# Finding the strain along [0001] under uniaxial stress at which Sc3InN4 (R-3m) reaches a target volume per atom

To determine at which strain along [0001] under uniaxial stress the volume per atom of Sc3InN4 (R-3m) comes to 12.020 Å³ (within 0.009 Å³), we performed a series of PET-OMat-S calculations with UPET. Runs can be carried out only at 0, +0.8, +1.6 and +2.4 %, with no intermediate settings.

We began at 0 %, which yields 11.898 Å³.

So far the value is too low. It is known that stretching a crystal usually gives it more volume, and the search therefore continues with +1.6 %, for which we obtain 12.018 Å³.

Since this is within the tolerance, the search is complete after two runs.